## Ta2O5 (I4/mmm): setting the band gap by means of the pressure

The question is at which pressure the band gap of Ta2O5 (I4/mmm) reaches 1.70 eV, within 0.01 eV. Calculations with PBE in CP2K 2026.2 provide the answer. Only the settings 0, 1.5, 3, 4.5 and 6 GPa can be examined, as the runs are restricted to these values.

Starting at 0 GPa, the calculation gives 1.63 eV.

With the first run placed at one end of the range of settings and its result too low, the remaining candidates all lay on one side, and the following run, at 3 GPa, gave 1.69 eV. This is close enough to the target of 1.70 eV, and the search ended after two runs.